The question is at which shear strain between [001] and [110] the mean nearest-neighbour distance of GaP (zinc blende) reaches 2.3576 Å, to within 0.0010 Å. Calculations with GPAW at the rSCAN level are used to answer it. Calculations are, however, available only at 0, +1.5, +3 and +4.5 %, so the answer must be drawn from these settings alone.

Starting at 0 %, one obtains 2.3717 Å. +3 % is taken next, because the first run, made at the outermost setting, returned a value that was too high and so left only one direction open. The value at +3 % is 2.3573 Å. The result lies within the tolerance, so no further runs are needed.